To find which of 9 crystals that contain tungsten reaches a formation energy of -0.5657 eV/atom within 0.0700 eV/atom, we ran PBEsol calculations in GPAW, one candidate at a time. The table below lists the mean nearest-neighbour distance of each candidate, taken from earlier calculations.

| candidate | structure | mean nearest-neighbour distance (Å) |
|---|---|---|
| Sr2MgWO6 | I4/m | 2.068 |
| TiCo8W3 | P-4m2 | 2.437 |
| WMoN2 | Pmm2 | 2.157 |
| Ta2W4C3N3 | Cm | 2.179 |
| TaW3Si8 | P2/m | 2.619 |
| WMo | Imma | 2.720 |
| W3MoSi7Ge | Imm2 | 2.588 |
| AgW3 | Cu3Au type | 2.806 |
| K3NaW2O6 | P-3 | 2.082 |

We used a trend from earlier results for crystals that contain tungsten: those with a larger mean nearest-neighbour distance mostly have a higher formation energy.

For W3MoSi7Ge, the first candidate, the result was -0.4220 eV/atom.

Too high. The next candidate, TiCo8W3, had a smaller mean nearest-neighbour distance of 2.437 Å and came out at -0.0891 eV/atom.

The result for TiCo8W3 moved away from the target, against the rule of thumb, so the mean nearest-neighbour distance was not all that counted. The search went on. Since the result was too high, we chose Ta2W4C3N3, with a smaller mean nearest-neighbour distance (2.179 Å). Its result was -0.6017 eV/atom.

This crystal met -0.5657 eV/atom, which ended the search after three runs.